## A search of films that contain palladium for a chosen net spin moment per atom

The aim is to identify, among 11 films that contain palladium, a crystal with a net spin moment per atom of 1.33 μB within 0.06 μB, calculating the net spin moment per atom of one candidate after another with PBE in Quantum ESPRESSO. For each candidate the density of states near the Fermi level is already known from earlier calculations, and these values are collected in the following table.

```
candidate      crystal structure                    film  DOS within 0.2 eV of the Fermi level (states/eV per atom)
Fe2CoPd(110)              P4/mmm                   5.8 Å                                                       0.69
Ni2Pd(101)                I4/mmm                  12.9 Å                                                       1.73
CoNiPd(100)                 I4mm                   3.9 Å                                                       1.35
MnCoNiPd(110)               Pmm2                   8.6 Å                                                       0.94
NiPd(10-10)                 R-3m                   6.2 Å                                                       1.61
Ni5Pd(100)                  C2/m                  12.4 Å                                                       1.83
Ni5Pd2(110)                    –  9 Å, Pd at the surface                                                       1.63
Co2Pd(10-10)           CdI2 type                  11.4 Å                                                       1.08
Fe3CoPd(0001)                  –  8 Å, Pd at the surface                                                       0.96
Co4Pd(010)                  Immm                   5.3 Å                                                       1.44
MnFeNiPd(100)               Ama2                   6.5 Å                                                       0.89
```

Among films that contain palladium, a higher density of states near the Fermi level has generally gone together with a smaller net spin moment per atom in earlier results, which helps to decide which candidate to try. The calculation for Ni2Pd(101), the first candidate, yields a net spin moment per atom of 0.60 μB. That is too low, so a crystal with a lower density of states near the Fermi level is chosen next: CoNiPd(100), whose density of states near the Fermi level is 1.35 states/eV per atom. It gives 1.05 μB. The last two results, taken on a straight line, point to a density of states near the Fermi level of about 1.11 states/eV per atom, so Co2Pd(10-10) is chosen, whose density of states near the Fermi level of 1.08 states/eV per atom is closest among those left. It gives 1.31 μB. The value is close enough to the target of 1.33 μB, so the search ends with this crystal.